Finding the share of Ba replaced by Ca that gives BaPb2 (Pnma) a target volume per atom

Here we search for the share of Ba replaced by Ca that brings the volume per atom of BaPb2 (Pnma) to 31.33 Å³ within 0.20 Å³, using r2SCAN in the unnamed code. Only 0, 12.5, 50, 87.5 and 100 % can be chosen as settings for a run.

We begin with 0 %, which gives 38.74 Å³. With the first run at one end of the range giving too high a value, the search can only continue toward the other end. The next step is 12.5 %, which yields 37.74 Å³. The linear estimate from the two latest results is about 93 %. The closest setting to that is 87.5 %, which gives 31.86 Å³. From the last two runs, a straight line suggests 94 %. We take the nearest available setting, 100 %, and obtain 30.94 Å³. Neither 87.5 % nor 100 % comes within the tolerance, although the target of 31.33 Å³ lies between their results. The closest is 100 %, with 30.94 Å³. A straight line between the two results reaches 31.33 Å³ at about 95 %.